**Searching among films with (110) faces for a wanted electron affinity**

The question here was which of the 8 films with (110) faces reaches an electron affinity of 1.994 eV to within 0.070 eV. I used PBE+D4 in CP2K and calculated the candidates one after the other. The crystal structures used here had already been relaxed with PBEsol.

Earlier calculations give the band gap for every candidate. I list them below.

| candidate | crystal structure | film | band gap (eV) |
|---|---|---|---|
| GaB2As3(110) | Cmc2_1 | 10.7 Å | 0.9 |
| NaCl(110) | rock salt | 9.9 Å | 4.3 |
| ZnCdTe2(110) | I-42d | 8.9 Å | 1.7 |
| AlSb(110) | zinc blende | 4.4 Å | 1.4 |
| GaP(110) | zinc blende | 5.8 Å | 0.4 |
| InP(110) | zinc blende | 18.7 Å | 1.0 |
| AlCuTe2(110) | I-42d | 6.4 Å | 0.2 |
| InAs(110) | zinc blende | 6.5 Å | 0.4 |

Since earlier results for films with (110) faces show that a larger band gap mostly means a smaller electron affinity, I used the band gap to decide where to look next. My first calculation was for AlCuTe2(110), with a result of 4.897 eV. The value was too high. I therefore picked NaCl(110), with a larger band gap of 4.3 eV, and got 1.961 eV. So the answer is NaCl(110), with 1.961 eV. This took two runs.